At which strain along [0001] under uniaxial stress does the uniaxial stress of CdS (wurtzite) come to -1.500 GPa, within 0.200 GPa? This is determined with PBEsol in VASP 6.6.1. The accessible settings are limited to -2.4, -1.2, +1.2 and +2.4 %.

The first run, at -1.2 %, gives -0.754 GPa.

Because more stretching needs more tensile stress, a value that is too high calls for -2.4 %. This gives -1.460 GPa. The result matches the target of -1.500 GPa within tolerance, and no further runs are needed.